**The lattice parameter a of Y3Si6N11 (P4bm) as a function of pressure, and where it hits the target**

At which pressure does the lattice parameter a of Y3Si6N11 (P4bm) reach 9.6255 Å, within 0.0100 Å? We answer this with MACE-MPA-0+D3(BJ) calculations in MACE. We can only run the calculations at 0, 3, 6, 9 and 12 GPa.

Run one is at 0 GPa. It gives 9.8658 Å. So far the result is too high. We know that pressure usually shortens the lattice parameters, so the next run uses 6 GPa. It gives 9.7429 Å. From the last two runs, a linear estimate points to 11.7 GPa. Rounding to the nearest available setting, we run at 12 GPa and obtain 9.6309 Å. The value lies within the tolerance of the target, so no further runs are needed.

The runs described above are summarized below in the order they were performed.

| pressure (GPa) | a (Å) |
|---|---|
| 0 | 9.8658 |
| 6 | 9.7429 |
| 12 | 9.6309 |